Candidates are taken from 13 point defects in crystals that contain chlorine and calculated one by one with VASP at the PBE level, until one has a defect formation energy within 0.20 eV of 1.12 eV. The outward shift of the neighbours of each candidate is known from earlier calculations:

```
candidate    crystal structure                                             defect  mean outward shift of neighbours (Å)
Ni3Sn2PCl                  R3m                       Cl vacancy, cell of 27 atoms                                 -0.12
Ca3PCl3                  Pm-3m                        P vacancy, cell of 27 atoms                                  0.05
Cs2KScCl6                Fm-3m                 K-on-Cs antisite, cell of 30 atoms                                 -0.03
Cs3Sb2Cl9                 P321                       Sb vacancy, cell of 27 atoms                                  0.08
MgH4Cl2O2                 C2/m                        H vacancy, cell of 35 atoms                                  0.56
KLaCl4                    R-3m         Cl vacancy (4-fold site), cell of 23 atoms                                  0.17
Na2Li4CdCl8             I4/mmm                Cd-on-Na antisite, cell of 30 atoms                                  0.09
CsRbCl2O6                  R3m         Cl vacancy (site 1 of 2), cell of 29 atoms                                 -0.46
Ti2BrN2Cl                    –  Ti vacancy (site 2 of 2), sheet, cell of 23 atoms                                  0.09
Mg2PCl                    P3m1         Mg vacancy (4-fold site), cell of 35 atoms                                  0.06
Na3ICl2                  P-3m1                       Cl vacancy, cell of 23 atoms                                  0.03
Tl3ICl2                  P-6m2         Tl vacancy (7-fold site), cell of 23 atoms                                  0.00
LuBi2ClO4               P4/mmm                Bi-on-Lu antisite, cell of 32 atoms                                  0.11
```

Earlier results for point defects in crystals that contain chlorine show that those with a larger outward shift of the neighbours mostly have a higher defect formation energy. This guides the choice of candidates.

Candidate 1: the H vacancy in MgH4Cl2O2, result 3.10 eV. The result exceeds the target. The next choice, the Cl vacancy in KLaCl4, has a smaller outward shift of the neighbours of 0.17 Å and gives 4.12 eV. The Cl vacancy in KLaCl4 does not follow the rule of thumb: its result lies further from the target. Outward shift of the neighbours alone does not determine the outcome. Since the value is above the target, the Cl vacancy in Ni3Sn2PCl is chosen for its smaller outward shift of the neighbours (-0.12 Å). Result: 1.25 eV. The result matches 1.12 eV, so this crystal is the one sought. The search ends after three runs.